## Selecting among films with (110) faces by ionisation energy

The aim is to find, among 10 films with (110) faces, a crystal whose ionisation energy comes to 5.0 eV within 0.1 eV. The ionisation energy of one candidate at a time is calculated with LDA in GPAW 26.7.0. Earlier calculations give the band gap of each candidate, and these values are listed in the following table.

| candidate | crystal structure | film | band gap (eV) |
|---|---|---|---|
| CdF2(110) | fluorite | 7.5 Å | 2.92 |
| RbKCl2(110) | P4/mmm | 9.4 Å | 4.82 |
| ZrHfO4(110) | I4_1/a | 7.1 Å | 3.44 |
| Sc2InN3(110) | I4/mmm | 6.7 Å | 1.37 |
| SiS2(110) | I-42d | 9.5 Å | 2.24 |
| InAlN2(110) | I-42d | 4.9 Å | 0.73 |
| Si(110) | diamond | 3.8 Å, H-capped | 2.03 |
| Si6AsN5O3(110) | – | 14 Å, As at the surface | 0.87 |
| InCuTe2(110) | I-42d | 4.3 Å | 0.93 |
| Ge(110) | Ia-3 | 4.9 Å, H-capped | 1.40 |

For films with (110) faces, earlier results show that the band gap and the ionisation energy mostly rise together, with a larger band gap usually meaning a higher ionisation energy. This pattern guided which candidates were tried.

1. The search starts with Sc2InN3(110), whose ionisation energy comes out at 4.4 eV.
2. That result is too low, so the next candidate is a crystal with a larger band gap: SiS2(110), whose band gap is 2.24 eV. It gives 6.8 eV.
3. A straight line through the last two results puts the target at a band gap of about 1.59 eV. Of the candidates left, Ge(110) comes closest, with 1.40 eV, and gives 5.0 eV.

With this the search ended, since this crystal meets the target of 5.0 eV, after three runs in total.